### In-plane stress of VPO4 (Cmmm) as a function of biaxial strain in the (001) plane

For VPO4 (Cmmm), the biaxial strain in the (001) plane is sought that gives an in-plane stress of -13.44 GPa, with a tolerance of 1.00 GPa. All runs use PBEsol in the unnamed code. The available settings are limited to -2.4, -1.2, +1.2 and +2.4 %, and each run uses one of these.

The first run is made at +1.2 % and gives 6.05 GPa. The current result is too high. It is known that more stretching needs more tensile stress, so the search moves to -1.2 %, where the value is -6.63 GPa. A straight line through the last two runs reaches the target at about -2.5 %. The nearest available setting is -2.4 %, which gives -13.72 GPa. The value is within the tolerance, which ends the search after three runs.